Here the biaxial strain in the (100) plane is varied until the calculated volume per atom of SrSnO3 (Imma) lies within 0.04 Å³ of 13.15 Å³. All runs use PBEsol in VASP. Calculations are limited to a fixed set of settings, namely -2, -1, 0, +1 and +2 %.

At 0 %, the starting point, the result is 13.29 Å³. It is known that stretching a crystal usually gives it more volume. With the value so far too high, the workflow continues on the side this indicates and calculates −1 %, which yields 13.12 Å³. With this, the target of 13.15 Å³ is met within the tolerance, and no further runs are needed. Interpolation between the runs gives about −0.82 % as the setting for exactly 13.15 Å³.